Calculations with PBE in SIESTA 5.4.2 were run one candidate at a time to find which of 8 crystals that contain phosphorus gives a density of 7.7 g/cm³ within 0.1 g/cm³.

The candidates and their known mean atomic mass were as follows.

| candidate | structure | mean atomic mass (u) |
|---|---|---|
| Cu3BiP | Pmm2 | 86.1 |
| Al4SbP3 | Amm2 | 40.3 |
| GaInP2 | R3m | 61.6 |
| In8AsP7 | Cm | 75.6 |
| Ta2Nb2WMoP6 | Amm2 | 84.4 |
| CsP2 | cubic Laves | 65.0 |
| Al4In4Sb3AsP4 | Cm | 70.7 |
| In3AsP2 | P3m1 | 80.2 |

Previous results for crystals that contain phosphorus had shown that a higher mean atomic mass was mostly accompanied by a higher density, and the next pick was based on this.

The first candidate was Al4In4Sb3AsP4, with a density of 4.2 g/cm³.

To bring the value up, a higher mean atomic mass was needed. Cu3BiP, at 86.1 u, was calculated and returned 7.7 g/cm³.

This crystal satisfied the criterion, and the search was closed.